### A target density of states near the Fermi level among crystals that contain rhodium

Which of 11 crystals that contain rhodium has a density of states near the Fermi level of 1.626 states/eV per atom, within 0.040 states/eV per atom? To find out, we run PBE calculations in CP2K, one candidate per run. One thing to keep in mind is that the structures were relaxed beforehand with a different method, PBEsol. For every candidate, we already know the mean atomic mass, listed here:

```
candidate           mean atomic mass (u)
Rh3Te2 (Cmcm)                        113
Li2GaRh (F-43m)                       47
PtRh (R-3m)                          149
YRh2 (cubic Laves)                    98
TaVRh2 (P4/mmm)                      109
RhTe (NiAs type)                     115
RhB (NiAs type)                       57
CoRh (R-3m)                           81
Cu2AgRh (P3m1)                        84
HfRh3 (Cu3Au type)                   122
AgRh (Cmmm)                          105
```

Here is what guides the choice: among crystals that contain rhodium, a higher mean atomic mass mostly goes with a higher density of states near the Fermi level, going by earlier results. Starting with YRh2, we get a density of states near the Fermi level of 0.556 states/eV per atom. This undershoots. The search turns to PtRh, whose mean atomic mass is higher at 149 u. The result is 1.626 states/eV per atom. So the search is over, since this crystal is the one being looked for.